There are 11 crystals of space group R3m to choose from. We want one with an isotopically pure lattice thermal conductivity at 300 K of 10.81 W/(m K), give or take 0.90 W/(m K). We calculate one candidate at a time with PET-OMAD-S in UPET 0.3.1. The table below lists the transverse speed of sound of each candidate. These values come from earlier calculations.

```json
[
  {"candidate": "Ga3In2As2P3", "transverse speed of sound (km/s)": 2.63},
  {"candidate": "AlIn4As5", "transverse speed of sound (km/s)": 2.22},
  {"candidate": "Ge11Sn3", "transverse speed of sound (km/s)": 2.33},
  {"candidate": "BaTiO3", "transverse speed of sound (km/s)": 2.98},
  {"candidate": "AlIn4Sb5", "transverse speed of sound (km/s)": 1.99},
  {"candidate": "Al3In2As2P3", "transverse speed of sound (km/s)": 2.90},
  {"candidate": "AlIn4N5", "transverse speed of sound (km/s)": 2.94},
  {"candidate": "AlIn4P5", "transverse speed of sound (km/s)": 2.73},
  {"candidate": "AlGa3InSb5", "transverse speed of sound (km/s)": 2.15},
  {"candidate": "GeSe", "transverse speed of sound (km/s)": 2.15},
  {"candidate": "Zn2TeS", "transverse speed of sound (km/s)": 2.22}
]
```

Among crystals of space group R3m, a higher transverse speed of sound mostly goes with a higher isotopically pure lattice thermal conductivity at 300 K. This is known from earlier results. It guided my choice.

For AlIn4N5, the first candidate, we get 48.10 W/(m K).

This is too high. So we pick a crystal with a lower transverse speed of sound: AlIn4Sb5, with 1.99 km/s. It gives 9.00 W/(m K).

The result is below the target. The next candidate should have a higher transverse speed of sound. We choose AlGa3InSb5, at 2.15 km/s. It gives 11.01 W/(m K).

It meets the target within the tolerance. The search needed three runs to find this crystal.